Looking for the strain along [1-100] under uniaxial stress that gives AlB5N6 (P-62m) a minimum direct gap of 4.49 eV (within 0.01 eV). Using r2SCAN in VASP 6.6.1. Structures were relaxed beforehand with a different method, r2SCAN+D3(BJ). Settings are limited to -1.5, 0, +1.5 and +3 %. Other values cannot be run.

First run at 0 %: 4.47 eV. Too low. One run does not show which way to go. Second run at +3 %: 4.35 eV. Wrong direction. Next: -1.5 %, on the other side. It gives 4.49 eV. The result is within the tolerance. The search is finished after three runs.